The aim is the thickness of a film with (101) faces at which the surface energy of Ta2Be (I4/mcm) comes to 2.58 J/m², within 0.01 J/m². The runs use MACE-MPA-0 in MACE. Calculations are available only at 3.8, 5.6, 7.5 and 9.4 Å.

A first calculation at 7.5 Å returns 2.44 J/m². One run cannot show the direction for a value below the target. A run at 3.8 Å is added and gives 2.58 J/m². The value falls within the tolerance, and no further runs are needed.